Candidates: 10 crystals with the rock-salt structure. The shear modulus of each is calculated in turn with PBEsol in VASP until one reaches 56.81 GPa within 3.00 GPa.

Candidate mean nearest-neighbour distances from earlier calculations are tabulated below.

| candidate | mean nearest-neighbour distance (Å) |
|---|---|
| YN | 2.4275 |
| NiO | 2.0562 |
| TbBi | 3.1394 |
| CuSe | 2.5259 |
| PtSb | 2.7343 |
| ScTe | 2.9044 |
| ThN | 2.5636 |
| NaI | 3.1962 |
| CsBr | 3.6001 |
| SrS | 2.9887 |

Guide for crystals with the rock-salt structure: a larger mean nearest-neighbour distance mostly means a lower shear modulus, according to earlier results.

The search starts with YN, which gives 128.84 GPa. The result is above the target, so the next candidate has a larger mean nearest-neighbour distance: TbBi, at 3.1394 Å. It gives 28.04 GPa. From a straight line through the two latest results, the target corresponds to a mean nearest-neighbour distance of about 2.9362 Å. The next candidate is ScTe, at 2.9044 Å, with a result of 31.16 GPa. The last value is too low. Moving to a smaller mean nearest-neighbour distance, the next candidate is ThN, with 2.5636 Å. It gives 93.71 GPa. Joining the last two results by a straight line gives a mean nearest-neighbour distance of roughly 2.7646 Å for the target. The closest candidate left is PtSb, with 2.7343 Å. It gives 33.91 GPa. After five runs, the search ends with no crystal found. On the evidence and the guiding rule, the required mean nearest-neighbour distance lies between 2.5636 Å and 2.7343 Å, and no remaining candidate has a mean nearest-neighbour distance in that range. The nearest value obtained was that of PtSb, 33.91 GPa.